## Control of the strain normal to the plane of ReMoSe2S2 (P-6m2) by the biaxial strain in the (0001) plane

The task is to find the biaxial strain in the (0001) plane at which ReMoSe2S2 (P-6m2) has a strain normal to the plane of -0.501 %, within 0.090 %, using r2SCAN+D3(BJ) in VASP. Calculations are available only at the following settings: -1, -0.5, +0.5 and +1 %.

The search begins at -1 %, with a result of 0.803 %. The result is too high, and because a crystal that is stretched in a plane usually gets thinner across it, the next setting is +0.5 %. It yields -0.475 %. This is within the tolerance, which ends the search after two runs.